My aim was to find a crystal among 8 crystals that contain silicon with a formation energy of −0.4096 eV/atom, allowing a deviation of 0.0200 eV/atom. Each candidate was calculated separately with revPBE in GPAW. From earlier calculations, I already knew the volume per atom of each candidate. These values are listed here:

| candidate | structure | volume per atom (Å³) |
|---|---|---|
| Si3Ge | P2/m | 21.55 |
| SiGeO4 | Cmmm | 9.07 |
| Si3Ge | Imm2 | 21.55 |
| MoSi2 | I4/mmm | 13.74 |
| CoPt2Si6 | I4/mmm | 15.33 |
| Co2NiSi6 | I4/mmm | 13.18 |
| SiGe2Sn | P-4m2 | 26.19 |
| Mg4SiGe | P4/mmm | 22.19 |

Since earlier results for crystals that contain silicon show that a larger volume per atom mostly means a higher formation energy, I used the volume per atom to decide where to look next. The search started with Si3Ge (P2/m), whose formation energy turned out to be 0.0305 eV/atom. This was too high, so I chose a crystal with a smaller volume per atom next: CoPt2Si6, whose volume per atom is 15.33 Å³. It gave −0.4053 eV/atom. That meets the target of −0.4096 eV/atom within the tolerance, so this is the crystal I wanted, found after two runs.